Finding the pressure that gives BaTe (rock salt) a chosen maximum zone-centre phonon frequency without LO shift

Using PBEsol in GPAW 26.7.0, we vary the pressure for BaTe (rock salt) until its maximum zone-centre phonon frequency without LO shift comes to 101.98 cm⁻¹, within 0.60 cm⁻¹. Keep in mind that runs can be done only at 0, 0.5, 1 and 2 GPa.

The first run, at 0 GPa, gives 95.97 cm⁻¹. Since the first run already used a setting at the edge of the range and gave too low a value, only one direction is left. The run with 0.5 GPa gives 99.05 cm⁻¹. From the last two runs, a linear estimate places the target at about 0.98 GPa. At 1 GPa, the nearest available setting, we obtain 101.96 cm⁻¹. This meets the target of 101.98 cm⁻¹ within the tolerance, so no further runs are needed. In total the search took three runs.